This entry identifies which of 11 crystals that contain indium has a band gap of 1.2 eV, within 0.1 eV. It calculates the band gap for one candidate at a time with PBE+D2 in Quantum ESPRESSO 7.5. The geometries rest on a prior relaxation with PBEsol, a different method from the one used for the values. Below, the table shows the mean atomic mass of each candidate, available beforehand.

| candidate | mean atomic mass (u) |
|---|---|
| ScIn3N4 (Pm-3m) | 55.7 |
| InAlN2 (Pmn2_1) | 42.5 |
| In8As7P (I-42m) | 92.1 |
| Al2GaInS6 (P-3m1) | 43.1 |
| AlIn5N6 (P31m) | 57.1 |
| InAlN2 (R3m) | 42.5 |
| ScInN2 (P4/mmm) | 46.9 |
| GaInSbP (Pmm2) | 84.3 |
| Al2GaIn3N6 (Cm) | 46.0 |
| InAgO2 (P6_3/mmc) | 63.7 |
| ScZnInO4 (R3m) | 41.3 |

In earlier results for crystals that contain indium, the band gap is mostly smaller when the mean atomic mass is higher. The candidates are chosen with this in mind.

ScZnInO4 comes first and gives 1.9 eV.

Since the value lies above the target, the search picks InAgO2, whose mean atomic mass of 63.7 u is higher. It gives 0.4 eV.

The last two results, joined by a straight line, point to a mean atomic mass of about 51.8 u. ScIn3N4 (55.7 u) lies nearest and gives 0.2 eV.

ScIn3N4 moves the result away from the target, which shows that the mean atomic mass alone does not decide the outcome. Since the value lies below the target, the search picks InAlN2 (Pmn2_1), whose mean atomic mass of 42.5 u is lower. It gives 1.1 eV.

The crystal therefore fits the target, which ends the search.